The task is to find, among 10 crystals of space group C2 that contain phosphorus, one with a volume per atom of 24.236 Å³ ± 0.500 Å³. The candidates are calculated one after another with PBEsol in VASP. The following table gives the known mean atomic mass of every candidate.

| candidate | mean atomic mass (u) |
|---|---|
| Ga5As2P3 | 59.14 |
| Pb3P2O8 | 62.43 |
| Al2Ga2P3Cl3 | 39.27 |
| Al5As2P3 | 37.77 |
| Zn3Si2GeP6 | 42.57 |
| In5As2P3 | 81.69 |
| Cd2Sn2As3P | 89.75 |
| AlGaP2O8 | 23.89 |
| Zn2Sn2SbP3 | 72.86 |
| Nb6As5P | 80.25 |

Among crystals of space group C2 that contain phosphorus, earlier results show a common trend: the higher the mean atomic mass, the larger the volume per atom, in most cases. This trend directs the search.

The search begins with In5As2P3, and the result is 26.476 Å³. The value is too high. Moving to a lower mean atomic mass, we calculate Zn2Sn2SbP3, whose mean atomic mass is 72.86 u, and obtain 24.227 Å³. Since this value is within the tolerance of the target, the crystal is the one sought, found after two runs.